## Which share of Ge replaced by Pb gives Ge3SnSe2S2 (Pm) the mean nearest-neighbour distance I want

I wanted the share of Ge replaced by Pb at which Ge3SnSe2S2 (Pm) has a mean nearest-neighbour distance of 2.593 Å, to within 0.010 Å. To find it, I ran PBEsol in VASP. I have 0, 33.3, 66.7 and 100 % to choose from when setting up runs, and nothing in between.

I started at 100 %, which gives 2.871 Å. Since the starting setting was already an extreme one and the result was too high, I could only move in one direction. The next run, with 66.7 %, gives 2.678 Å. Not far enough yet, so the next run is further along at 0 %, which gives 2.595 Å. This lies within the tolerance, which ends the search after three runs.